### The strain along [001] under uniaxial stress at which Sr2TiRuO6 (I4/m) reaches a target density

At which strain along [001] under uniaxial stress does the density of Sr2TiRuO6 (I4/m) reach 5.71 g/cm³, within 0.01 g/cm³? r2SCAN calculations in VASP answer this. Runs are possible at -1.5, 0, +1.5 and +3 %, and at no other setting.

The search begins at 0 %, which gives 5.78 g/cm³.

We know that stretching a crystal usually lowers its density. With the current value too high, this points to +3 %, which yields 5.71 g/cm³. That is close enough to the target 5.71 g/cm³, and the search ends. It takes two runs in total.